For ZrTaC2 (R-3m), I searched for the strain along [0001] under uniaxial stress that brings the transverse strain to −0.24 % ± 0.05 %. All runs used PBEsol in Quantum ESPRESSO. I can only run calculations at the following settings: -2, -1, +1 and +2 %.

The first run, at +2 %, gave −0.48 %. So far the result is too low. It is known that a crystal that is stretched in one direction usually shrinks across it. On that basis I continued with +1 %, which gave −0.24 %. The result lies within the tolerance of the target, so no further runs are needed.